# A hunt through crystals that contain cadmium for a given minimum direct gap

Which of 11 crystals that contain cadmium has a minimum direct gap of 1.9 eV, within 0.1 eV? We calculate the minimum direct gap of one candidate at a time with HSE06@PBE in GPAW. We take the structures as relaxed with r2SCAN and do not relax them again. We already know the mean atomic mass for all candidates. Here are the values.

```
candidate          mean atomic mass (u)
MgZnCd2S4 (P3m1)                  55.34
Zn3Cd3SeS5 (P3m1)                 64.39
CaMg2CdO4 (Cm)                    33.14
Mg2ZnCd3O6 (P2/m)                 45.60
ZnCd2SeS2 (I-4m2)                 72.22
CdPbSe2 (P3m1)                   119.39
Zn2CdTe3 (C222_1)                104.33
Cd5HgSe3S3 (P3m1)                 91.31
ZnCd2S3 (I-4m2)                   64.40
Mg3Zn2CdTe6 (Pm)                  90.14
MgCd2S3 (P6_3mc)                  57.55
```

Earlier data on crystals that contain cadmium suggest that the mean atomic mass and the minimum direct gap move apart: a higher mean atomic mass mostly comes with a smaller minimum direct gap. The choice of candidates follows this. First up is Cd5HgSe3S3, yielding 1.2 eV. Since the value lies below the target, we choose MgCd2S3 for its lower mean atomic mass, 57.55 u. Its result is 2.6 eV. The last two results, joined by a straight line, suggest a mean atomic mass of about 74.43 u. Among those left, ZnCd2SeS2 (72.22 u) fits best. Its result is 1.9 eV. That matches the target of 1.9 eV, and the search ends after three runs.